Which share of Ti replaced by Zr gives TiB2 (P6/mmm) a lattice parameter a of 3.11 Å, allowing 0.01 Å? The answer comes from calculations with PBEsol, run in VASP. Runs can only be done at 0, 33.3, 66.7 and 100 %. Nothing in between is available.

We start at 33.3 % and obtain 3.07 Å.

The value is below the target. To find the direction, a second run is made at 66.7 %, giving 3.11 Å. This meets the tolerance, which ends the search after two runs.